A screen of films that contain iodine for a chosen electron affinity

Using r2SCAN in VASP, the electron affinity was computed candidate by candidate to find, among 12 films that contain iodine, one at 1.74 eV within 0.10 eV. The band gap of each candidate, known from earlier calculations, is listed below.

| candidate | crystal structure | film | band gap (eV) |
|---|---|---|---|
| Ca2PI(11-20) | R-3m | 12.9 Å | 1.787 |
| CsK2I3(001) | – | 12 Å, K at the surface | 4.183 |
| CsI3(001) | Pnma | 15.7 Å | 2.173 |
| Cs2ZrI6(111) | Fm-3m | 20.0 Å | 2.168 |
| KI(001) | – | 8 Å, K at the surface | 4.458 |
| Rb2SiI5Br(100) | I4mm | 7.9 Å | 1.054 |
| Cs2IBr(110) | P4/mmm | 15.5 Å | 4.359 |
| KIO3(11-20) | R3m | 12.3 Å | 3.476 |
| RbAuI3(100) | C2/m | 5.9 Å | 0.916 |
| RbKIBr(110) | P4/mmm | 6.9 Å | 4.812 |
| CsBaI3(100) | Pnma | 9.1 Å | 4.117 |
| Ca3H2I4(100) | I4/mmm | 17.9 Å | 3.133 |

Among films that contain iodine, a larger band gap had mostly gone with a smaller electron affinity in earlier results, and this was used to select the next candidate.

We began with Ca3H2I4(100), which gave 3.37 eV. Since the value exceeded the target, the next candidate was chosen with a larger band gap. The calculation for RbKIBr(110) (4.812 eV) yielded 1.23 eV. A straight line through the last two results placed the target at a band gap of about 4.412 eV. Of the remaining candidates, KI(001) came closest, with 4.458 eV, and gave 1.48 eV. From a straight line through the two latest results, the target was expected near a band gap of 4.090 eV. We therefore calculated CsBaI3(100), with 4.117 eV, and obtained 2.09 eV. Drawing a straight line through the last two results gave an estimated band gap of about 4.313 eV. The closest remaining candidate was Cs2IBr(110), with 4.359 eV, which gave 0.97 eV. A linear estimate from the last two results indicated a band gap of about 4.193 eV. The nearest remaining candidate, CsK2I3(001) (4.183 eV), yielded 1.74 eV. This crystal was therefore identified as the one sought, and the search ended after six runs.